### Finding the biaxial strain in its plane that gives HfTiSe2S2 (single layer) a chosen minimum direct gap

For HfTiSe2S2 (single layer), the minimum direct gap should reach 0.55 eV, within 0.02 eV. The task is to find the biaxial strain in its plane at which this happens. Each run is an r2SCAN calculation in the unnamed code. Results can be computed for -1.6, -0.8, 0, +0.8 and +1.6 %, but not for any other setting.

The search begins at +0.8 %. Here the result is 0.47 eV.

The result is below the target. With only one run, the direction is not yet known. A second run at +1.6 % gives 0.55 eV. This value is close enough to 0.55 eV. No further runs are needed.